Finding a target bulk modulus among crystals that contain titanium

Which of 11 crystals that contain titanium has a bulk modulus of 148.27 GPa, within 4.00 GPa? The bulk modulus was calculated with PET-OMAD-S in UPET, one candidate at a time.

For reference, here is the formation energy of every candidate, taken from previous calculations.

| candidate | structure | formation energy (eV/atom) |
|---|---|---|
| Ti2TaNbRu4 | P4/mmm | -0.493 |
| TiTaAg2 | P-6m2 | 0.183 |
| TiTaSi2 | P-6m2 | -0.467 |
| Zr2HfTiN4 | Imma | -1.927 |
| TiSi2C3 | I-4m2 | -0.115 |
| Ti3Nb3Al2C4 | P3m1 | -0.752 |
| Ti2RuMoN2 | Imm2 | -0.871 |
| Hf3TiSi2C6 | P31m | -0.155 |
| Ti2TaNbSi4 | Pmmm | -0.500 |
| TiNbAl6 | Cmmm | -0.412 |
| TiTaMo2 | P4/mmm | -0.105 |

Earlier data on crystals that contain titanium point the way here. Those with a higher formation energy mostly show a lower bulk modulus.

The first candidate is Zr2HfTiN4, whose bulk modulus comes out at 241.55 GPa. Too high, so we looked for a higher formation energy. The choice is Ti3Nb3Al2C4, whose formation energy is -0.752 eV/atom, and the result is 169.11 GPa. A straight line through the last two results puts the target at a formation energy of about -0.414 eV/atom. Of the crystals left, TiNbAl6 comes nearest (-0.412 eV/atom), and it gives 107.87 GPa. Drawing a straight line through the two most recent results gives a formation energy of roughly -0.636 eV/atom. Among those left, Ti2TaNbSi4 (-0.500 eV/atom) is nearest, and its result is 150.17 GPa. This crystal is the one we were looking for, so the search stops here.